### Matching a required effective hole mass within a set of crystals that contain calcium

Among 9 crystals that contain calcium, a crystal with an effective hole mass of 0.70 mₑ, within 0.04 mₑ, was sought. Candidates were calculated one after another using PBEsol in the unnamed plane-wave code.

For each candidate, minimum direct gap was available from earlier calculations and is shown here.

\begin{tabular}{lrr}
\hline
candidate & structure & minimum direct gap (eV) \\
\hline
CaSiAs2 & I-42d & 1.192 \\
CaTiN2 & P3m1 & 2.090 \\
BaCaH4 & Pmn2\_1 & 2.876 \\
SrCaTi2O6 & Amm2 & 2.466 \\
BaSrCa2Sb2O & I4mm & 0.531 \\
CaLa2Se4 & I-42d & 1.722 \\
CaMg2N2 & P-3m1 & 2.132 \\
Ca2TiSiO6 & Fm-3m & 2.499 \\
Ca3ZrHf2O9 & P4/mmm & 3.699 \\
\hline
\end{tabular}

The choice was guided by earlier results for crystals that contain calcium: in most of them, a larger minimum direct gap came with a larger effective hole mass. Starting with SrCaTi2O6, the result was 1.23 mₑ. To bring the value down toward the target, CaSiAs2 was taken next for its smaller minimum direct gap of 1.192 eV. The result was 0.25 mₑ. A straight line through the last two results put the target at a minimum direct gap of about 1.777 eV. Of the remaining candidates, CaLa2Se4 came nearest, with 1.722 eV, and it gave 0.69 mₑ. The target was met by CaLa2Se4, at 0.69 mₑ, after three runs in total.